**Search for the isotropic strain that gives Be (hcp) a target pressure**

At which isotropic strain does Be (hcp) have a pressure of −9.5 GPa? A deviation of up to 0.3 GPa is accepted. The search uses PBE calculations run in the unnamed code. Runs are possible only at the following settings: -5.21, -0.57, +2.77 and +3.04 %.

The search starts at +2.77 %. The result is −8.8 GPa.

The last result was too high. It follows from physics that compressing the lattice raises the pressure. The search accordingly proceeds to +3.04 %. The run gives −9.5 GPa. This matches the target of −9.5 GPa closely enough. The search ends.